Worked example: choosing among films that contain phosphorus by surface energy

We want to find, among 13 films that contain phosphorus, a crystal with a surface energy of 0.50 J/m², allowing 0.02 J/m² either way. The surface energy is calculated one candidate after another with MACE-MPA-0+D3(BJ) in MACE. The mean nearest-neighbour distance of every candidate is already known from earlier calculations, and the values are collected in the following table.

```
candidate        crystal structure    film  mean nearest-neighbour distance (Å)
Al3SbAsP(010)                   Cm   8.2 Å                               2.3980
BP(110)                zinc blende   6.4 Å                               1.8791
SrCaPCl(110)                P4/mmm  12.1 Å                               2.8663
In3SbAsP(100)                 Imm2  10.9 Å                               2.6181
In5As3P2(11-20)                R3m   8.5 Å                               2.5802
Ga2AsP(010)                     Cm  11.7 Å                               2.3687
CaCdGeP2(11-20)             P6_3mc   7.9 Å                               2.5276
Al2SbP(11-20)                 P3m1   6.1 Å                               2.4078
Bi4PClO4(010)                 C2/m   7.7 Å                               2.2940
Mg2Be4P3N(010)                  Cm   7.0 Å                               1.9854
MgZnPI(11-20)                 P3m1   6.4 Å                               2.4007
Ga5AsP4(010)                    Cm   3.9 Å                               2.3198
GaIn2AsP2(100)                Imm2   6.2 Å                               2.4294
```

For films that contain phosphorus, earlier results indicate that mean nearest-neighbour distance and surface energy mostly run against each other. A larger mean nearest-neighbour distance tends to mean a smaller value of surface energy, and we let this steer the search.

We start with Ga5AsP4(010), for which the calculation gives 0.89 J/m². Since the result is too high, we choose CaCdGeP2(11-20), whose mean nearest-neighbour distance of 2.5276 Å is larger. The calculation gives 0.76 J/m². This is too high, so we turn to a crystal with a larger mean nearest-neighbour distance: In3SbAsP(100), whose mean nearest-neighbour distance is 2.6181 Å. It gives 0.64 J/m². The value lies above the target, so the next candidate should have a larger mean nearest-neighbour distance. We take SrCaPCl(110), with 2.8663 Å, and obtain 0.51 J/m². This crystal is therefore the one we were looking for.